Using CP2K with LDA, the band gap was computed candidate by candidate to find which of 13 crystals that contain gallium comes to 0.36 eV within 0.08 eV. Each candidate's formation energy has been obtained in earlier calculations. The values are summarised in the following table.

| candidate | structure | formation energy (eV/atom) |
|---|---|---|
| Al3GaO6 | Cm | -3.041 |
| Ga2SbP | P4/mmm | 0.098 |
| Al3GaInN5 | R3m | -1.182 |
| GaSb | P4/mmm | 0.163 |
| GaInGe2Se5 | P3m1 | -0.352 |
| Ga2S3 | Cc | -0.807 |
| Al5GaAsP5 | Pmm2 | -0.574 |
| AlGa4Sb5 | R3m | -0.155 |
| AlGa2In2As5 | Cm | -0.302 |
| ScAlGaInN4 | Pm | -1.119 |
| AlGaIn3As3P2 | Cm | -0.295 |
| Ga2Ge2Se5 | P-3m1 | -0.345 |
| Ga2PN | R3m | -0.340 |

In earlier results for crystals that contain gallium, a higher formation energy usually came with a smaller band gap. Candidates were selected with this in mind. To begin, Al3GaInN5 is taken, giving a band gap of 1.21 eV. The value lies above the target. The search therefore moves to Al5GaAsP5, whose formation energy of -0.574 eV/atom is higher, and obtains 1.33 eV. The result for Al5GaAsP5 moved away from the target, contrary to the rule of thumb, so the formation energy is evidently not all that counts. As the value is above the target, GaSb is chosen next for its higher formation energy of 0.163 eV/atom, and it gives 0.00 eV. The linear estimate based on the last two results is a formation energy of about -0.036 eV/atom. Of the candidates not yet calculated, AlGa4Sb5 (-0.155 eV/atom) lies nearest and yields 0.25 eV. A linear estimate from the last two results places the target near a formation energy of -0.295 eV/atom, so AlGaIn3As3P2, at -0.295 eV/atom the closest among those left, is calculated next. It yields 0.36 eV. Because this result lies within the tolerance, this crystal is the one sought, identified after five runs.